**Selecting from chlorine-doped crystals by their substitution energy**

Which of 13 chlorine-doped crystals has a substitution energy of 2.337 eV, within 0.100 eV? We calculate the substitution energy for one candidate at a time with PET-MAD-S 1.6 in UPET 0.3.1. Earlier calculations provide the distance to the site's neighbours of every candidate. We collect them in the following table.

\begin{tabular}{lrrr}
\hline
candidate & crystal structure & defect & mean distance to neighbours (Å) \\
\hline
Y2C2IBr & – & Cl-doped, sheet, cell of 24 atoms & 2.816 \\
ZrSiS & P4/nmm & Cl-doped, cell of 24 atoms & 2.776 \\
Ti4TeSe3S4 & – & Cl-doped, sheet, cell of 36 atoms & 2.606 \\
In2TeC & R3m & Cl-doped, cell of 28 atoms & 2.911 \\
MoB2 & P6/mmm & Cl-doped, cell of 24 atoms & 2.397 \\
Ti5WC6 & C2/m & Cl-doped, cell of 36 atoms & 2.442 \\
InSb3Te6 & – & Cl-doped, sheet, cell of 20 atoms & 2.934 \\
InN & wurtzite & Cl-doped, cell of 36 atoms & 2.617 \\
CdSn2Te2Se & P3m1 & Cl-doped, cell of 24 atoms & 3.098 \\
NbW2S6 & – & Cl-doped, sheet, cell of 45 atoms & 2.515 \\
ZnSe & Imm2 & Cl-doped, −0.75\% biaxial strain in the (110) plane, cell of 32 atoms & 2.575 \\
Ga7Te10 & R32 & Cl-doped, cell of 34 atoms & 2.864 \\
Zr2SnC & P6\_3/mmc & Cl-doped, cell of 32 atoms & 2.506 \\
\hline
\end{tabular}

For chlorine-doped crystals, earlier results suggest that the substitution energy is mostly lower where the distance to the site's neighbours is larger. We let this guide the search.

For the first candidate, Cl-doped Ga7Te10, the calculation gives -0.810 eV.

To bring the result up, we choose Cl-doped MoB2, whose distance to the site's neighbours is smaller at 2.397 Å. The calculation gives 3.877 eV.

Drawing a straight line through the last two points, we expect the target at a distance to the site's neighbours of roughly 2.550 Å. Cl-doped ZnSe, with 2.575 Å, is nearest among those left. Its result is 0.168 eV.

From the last two results, a straight line reaches the target at a distance to the site's neighbours of about 2.471 Å. We take Cl-doped Ti5WC6 (2.442 Å), the nearest remaining candidate, and get 0.984 eV.

After four runs, the search stops without finding the crystal. The rule behind the search places its distance to the site's neighbours between 2.397 Å and 2.442 Å, and no candidate left untried has a value there. The nearest we came was Cl-doped Ti5WC6, with 0.984 eV.